To find which of 12 crystals of space group C2/c has a band gap of 5.2 eV within 0.2 eV, I calculated the candidates one by one with HSE06@PBE in GPAW 26.7.0. The crystal structures had been relaxed with PBE before these calculations. The table below gives the known mean atomic mass for every candidate.

```
candidate  mean atomic mass (u)
Ca3In2N4                  45.10
Zn3As2O8                  36.46
Zn3P2O8                   29.70
CaGa4O7                   35.91
KSbS2                     56.24
Ta2O5                     63.13
Si2GeO6                   24.98
BaS2                      67.15
Al2SiO5                   20.26
Zn3Sb2O8                  43.67
TaNbH2O6                  37.19
LiAuS2                    67.01
```

Among crystals of space group C2/c, a higher mean atomic mass has mostly gone with a smaller band gap in earlier results, and I chose candidates accordingly. The band gap of CaGa4O7, the first candidate, is 4.2 eV. To raise the result, I turned to Si2GeO6, which has a lower mean atomic mass of 24.98 u. Its result is 5.2 eV. That is within the tolerance of the target, and I stopped the search at this crystal.